Among 12 crystals of space group P6/mmm, a crystal is sought whose shear modulus lies within 2 GPa of 85 GPa. The shear modulus is obtained candidate by candidate from SevenNet-l3i5 calculations in SevenNet. The table below records the mean nearest-neighbour distance of the candidates, taken from earlier calculations.

```
candidate	mean nearest-neighbour distance (Å)
LaCo3Si2	2.468
Ni3Sn2Sb	2.652
ZrRu3B2	2.310
IrPb	2.857
Ti	2.701
ZrIr3B2	2.363
SrHfCu10	2.549
WO3	1.933
AgRu3Si2	2.535
MnB2	1.903
MoO3	1.925
Ni3CuSn2	2.591
```

Among crystals of space group P6/mmm, earlier results indicate that a larger mean nearest-neighbour distance mostly goes with a lower shear modulus. The selection of candidates is guided accordingly.

The first candidate is Ti, whose shear modulus comes out as 18 GPa. Since the value falls short of the target, the next candidate was chosen with a smaller mean nearest-neighbour distance. This is MoO3, at 1.925 Å, and the result was 89 GPa. From a linear estimate through the last two points, a mean nearest-neighbour distance of about 1.969 Å is expected to meet the target. WO3, with 1.933 Å, lies closest, and it gave 101 GPa. Against expectation, the value for WO3 lies further from the target, so the mean nearest-neighbour distance cannot account for everything. The search is continued nonetheless. Since the value exceeds the target, the next candidate was chosen with a larger mean nearest-neighbour distance. This is ZrRu3B2, at 2.310 Å, and the result was 84 GPa. As this agrees with the target of 85 GPa, the crystal in question is the one sought, found after four runs.